# Which biaxial strain in the (110) plane sets the band gap of NaCl (rock salt) to a given value

Target: band gap of NaCl (rock salt) equal to 4.95 eV within 0.02 eV, varying biaxial strain in the (110) plane. Method PBE, code VASP 6.6.1. The setting can only take the values -1.2, 0, +1.2 and +2.4 %.

A first run at +2.4 % yields 4.82 eV. Too low at the extreme setting means the remaining settings are all on one side. The next run uses +1.2 % and returns 4.92 eV. Not far enough yet, so further along at 0 %. Result: 5.01 eV. No setting hits the target. 0 % and +1.2 % are neighbours and bracket 4.95 eV, but neither result is within the tolerance. The closest is +1.2 %, at 4.92 eV. Linear interpolation between the two puts the target at about +0.8 %.